The aim is to find the biaxial strain in the (110) plane at which the band gap of BN (zinc blende) reaches 5.743 eV, to within 0.020 eV. This is answered with mBJ calculations in VASP. The geometries used here are not relaxed with the same method as the properties. They come from an earlier relaxation with PBEsol. The set of permitted settings is limited to 0, +1, +2 and +3 %, and any run must use one of these.

The search begins at +2 %, where the value is 5.608 eV. Since the result falls short of the target and one run alone cannot indicate the direction, a second run at +1 % is made. This gives 5.699 eV.

The change was in the right direction but too small. A run further along, at 0 %, gives 5.800 eV. Between the adjacent settings 0 % and +1 % the result crosses 5.743 eV, but neither result is within tolerance, so no available setting qualifies. The closest is +1 % (5.699 eV). Interpolating linearly between them gives an estimate of about +0.6 %.